## CaSnO3 (Pnma): adjusting share of Sn replaced by Hf to reach a target formation energy

The aim is to find the share of Sn replaced by Hf at which CaSnO3 (Pnma) has a formation energy of −2.634 eV/atom, to within 0.060 eV/atom. The runs use SevenNet-l3i5+D3(BJ) in SevenNet 0.13.0. We can only run the calculations at 0, 25, 50, 75 and 100 %.

Run one is at 75 %. It gives −3.223 eV/atom. Too low so far. To learn which way to move, we add a run at 25 %, which gives −2.664 eV/atom. That result is close enough to the target of −2.634 eV/atom, and we stop after two runs.